**Finding the biaxial strain in the (001) plane that gives ZrSnPb2O6 (Pmm2) its target band gap**

Goal: find the biaxial strain in the (001) plane at which the band gap of ZrSnPb2O6 (Pmm2) reaches 2.731 eV, within 0.006 eV. We run AM05 calculations in VASP. We take structures that were relaxed beforehand with HSE06, not with the method of these calculations. We can run the calculations only at -1, 0, +1 and +2 %.

At 0 % the calculation returns 2.758 eV. Above target, direction unknown. Second run at +2 %: 2.641 eV. The target lies between the results at 0 % and +2 %, so we run next at +1 %, between them. It gives 2.732 eV. That is within the tolerance. The search takes three runs in total.